### Screening crystals of space group P4/mmm that contain boron for a given shear modulus

The aim is to find, among 9 crystals of space group P4/mmm that contain boron, a crystal whose shear modulus is 137 GPa within 2 GPa. Each candidate is calculated in turn with PBEsol in the unnamed plane-wave code. From earlier calculations, the formation energy of every candidate is already known.

```
candidate  formation energy (eV/atom)
HfTiB2                          -0.35
TiVB2                           -0.40
HfVB2                           -0.31
TiTaB2                          -0.56
ZrTaB2                          -0.55
ZrHfSiB                         -0.41
ZrVB2                           -0.26
Pt2B                            -0.11
LaCd2Ru2B                       -0.14
```

For crystals of space group P4/mmm that contain boron, earlier results show that the shear modulus is mostly lower when the formation energy is higher, so the next candidate is chosen with that in mind. The first calculation, for HfTiB2, gives 90 GPa. The value falls short, so the next candidate has a lower formation energy: TiTaB2 (-0.56 eV/atom), giving 137 GPa. It is therefore the crystal that was sought, and no further candidates need checking.